Which pressure gives LuYN2 (P-3m1) a density of 9.10 g/cm³, within 0.04 g/cm³? To find out, we calculate the density with PBEsol in GPAW 26.7.0 at several settings. We can carry out runs at 0, 4, 8, 12 and 16 GPa and at no other settings.

We begin at 0 GPa and obtain 8.89 g/cm³.

So far the value is too low. Physics gives a clear hint here: pressure raises the density. Following that hint, we move to 4 GPa and obtain 9.08 g/cm³. That is close enough to the target of 9.10 g/cm³, so we stop.